Target for NaLi2Sb (Heusler): a density of 4.160 g/cm³, within 0.030 g/cm³. I vary the pressure and calculate each setting with PET-MAD-S 1.6+D3(BJ) in UPET 0.3.1. I can only run the calculations at 0, 2.5, 5 and 7.5 GPa.

I start at 0 GPa, which gives 3.514 g/cm³.

The value so far is too low. Since pressure raises the density, I moved to 5 GPa, which gives 3.970 g/cm³.

The linear estimate from the last two runs is about 7.1 GPa. Nearest setting available: 7.5 GPa. Result: 4.144 g/cm³.

This is close enough to 4.160 g/cm³, and the search ends.